## Which of the selenium-doped crystals that contain sulfur meets the substitution energy requirement

The goal is a substitution energy of 0.617 eV, within 0.020 eV, and the candidates are 10 selenium-doped crystals that contain sulfur. Calculations with PBE+D3(BJ) in the unnamed plane-wave code are done for one candidate at a time. The table below lists the distance to the site's neighbours of every candidate, taken from earlier calculations.

```
candidate   crystal structure                      defect  mean distance to neighbours (Å)
Mo4Te3S5                 P3m1  Se-doped, cell of 48 atoms                            2.548
TiReMo2S8                Pmm2  Se-doped, cell of 24 atoms                            2.527
Zr3Te5S                  P3m1  Se-doped, cell of 36 atoms                            2.678
TaS3                   P2_1/m  Se-doped, cell of 48 atoms                            2.657
HfNbSnS6                 P3m1  Se-doped, cell of 36 atoms                            2.641
Nb2WMoS8                 Pmm2  Se-doped, cell of 24 atoms                            2.561
WS2                       R3m  Se-doped, cell of 36 atoms                            2.529
WMo3S8                   Pmm2  Se-doped, cell of 24 atoms                            2.526
TiPdMoS6                   Cm  Se-doped, cell of 45 atoms                            2.609
BiSb3Te4S2                R3m  Se-doped, cell of 30 atoms                            2.902
```

For selenium-doped crystals that contain sulfur, earlier results indicate that the substitution energy is mostly lower where the distance to the site's neighbours is larger. The choice of candidates follows this trend.

Starting with Se-doped Nb2WMoS8, the calculated substitution energy is 0.513 eV. The result is below the target. We therefore move to a crystal with a smaller distance to the site's neighbours, namely Se-doped WS2 (2.529 Å), which gives 0.612 eV. With this result, the search for a crystal near 0.617 eV is complete.